Screening crystals that contain magnesium for a target minimum direct gap

Among 11 crystals that contain magnesium, a crystal is sought whose minimum direct gap equals 2.641 eV to within 0.050 eV. Candidates are calculated one after the other with PBEsol in VASP. The following table lists the mean nearest-neighbour distance of the candidates, taken from earlier calculations.

```
candidate   structure  mean nearest-neighbour distance (Å)
Ba2MgTe3          P-6                                2.932
MgAlInO4         Imma                                1.977
MgTiIn2S6          R3                                2.455
MgPbSe2          P3m1                                2.660
Mg2CdHgTe4         Cm                                2.793
Mg2ZrSnO6       Fm-3m                                2.173
Mg2HgTe3        I-4m2                                2.792
Mg2ZnCdS4        P4mm                                2.553
MgZn2Se2S       I-4m2                                2.414
Mg2ZnCdO4      P4/mmm                                2.201
CaMg2Hg3O6       C2/m                                2.037
```

The choice is guided by earlier results for crystals that contain magnesium, in which those with a larger mean nearest-neighbour distance mostly have a smaller minimum direct gap.

1. Starting with Mg2ZrSnO6, the calculation gives a minimum direct gap of 0.905 eV.
2. The result lies below the target. Moving to a smaller mean nearest-neighbour distance, the next candidate is MgAlInO4, at 1.977 Å, and it gives 2.633 eV.

The result matches the target of 2.641 eV, so this is the crystal that was looked for.